## Adjusting the transverse strain of Sc3InN4 (Cmmm) by strain along [001] under uniaxial stress

Using PBE in Quantum ESPRESSO, we look for the strain along [001] under uniaxial stress at which Sc3InN4 (Cmmm) reaches a transverse strain of -0.41 %, allowing a deviation of 0.04 %. The calculations can only be run at the following settings: -2, -1, +1 and +2 %.

A first calculation at -2 % yields 0.43 %. As a crystal that is stretched in one direction usually shrinks across it, and the present value is too high, the search moves towards +1 %. With this setting we obtain -0.20 %. The linear estimate from the last two runs is about +2.0 %. The nearest available setting is +2 %, and there the value is -0.40 %. With this value inside the tolerance, the search is complete after three runs.

All of the runs discussed so far are collected in the following table in the order they were carried out.

| strain (%) | transverse strain (%) |
|---|---|
| -2 | 0.43 |
| 1 | -0.20 |
| 2 | -0.40 |